Screening of crystals that contain gallium for a target band gap

Which of 9 crystals that contain gallium has a band gap of 0.46 eV, within 0.08 eV? Candidates were calculated one at a time using vdW-DF-cx in SIESTA. Structural relaxation had been done separately, with PBE.

The mean atomic mass of each candidate was already known and is listed below.

```json
[
  {"candidate": "Ga3AsP2", "structure": "P3m1", "mean atomic mass (u)": 58},
  {"candidate": "GaIn2BSb4", "structure": "Pm", "mean atomic mass (u)": 100},
  {"candidate": "Nb3Ga", "structure": "Pm-3n", "mean atomic mass (u)": 87},
  {"candidate": "GaInO3", "structure": "R32", "mean atomic mass (u)": 47},
  {"candidate": "Ga3In2As3N2", "structure": "Imm2", "mean atomic mass (u)": 69},
  {"candidate": "YGa3N4", "structure": "Pc", "mean atomic mass (u)": 44},
  {"candidate": "AlGa6Sb7", "structure": "R3m", "mean atomic mass (u)": 93},
  {"candidate": "YGaIn2O6", "structure": "R3", "mean atomic mass (u)": 48},
  {"candidate": "Sc2AlGaB2N6", "structure": "Cm", "mean atomic mass (u)": 24}
]
```

Previous results for crystals that contain gallium had shown that a higher mean atomic mass was mostly accompanied by a smaller band gap, and the next pick was based on this.

The search started with Sc2AlGaB2N6, which gave 2.10 eV.

To bring the value down, a higher mean atomic mass was needed. Ga3In2As3N2, at 69 u, was calculated and returned 0.00 eV.

Drawing a straight line through the last two points gave a mean atomic mass of about 59 u. Ga3AsP2, with 58 u, was nearest among those left and yielded 1.04 eV.

The search ended without a match. Based on the results so far and the rule that guided the search, the wanted crystal was expected to have a mean atomic mass between 58 u and 69 u, but none of the untried candidates fell in that range. The closest result was that of Ga3In2As3N2, at 0.00 eV.